### Tuning the density of Ta3VO10 (Pm) by pressure

The aim is to find the pressure at which Ta3VO10 (Pm) has a density of 6.687 g/cm³, to within 0.030 g/cm³. Calculations were carried out with PBEsol in Quantum ESPRESSO. Only the following settings can be computed: 0, 5, 10, 15 and 20 GPa.

The value obtained at 20 GPa, the starting point, is 7.293 g/cm³. So far the value is too high. It is known that pressure raises the density. The search therefore continues with 15 GPa, and the result is 7.155 g/cm³.

According to a straight line through the last two values, the target should be met at roughly -2.0 GPa. The run at 0 GPa, the nearest setting available, gives 6.707 g/cm³. This value meets the target within the tolerance, and the search is therefore complete.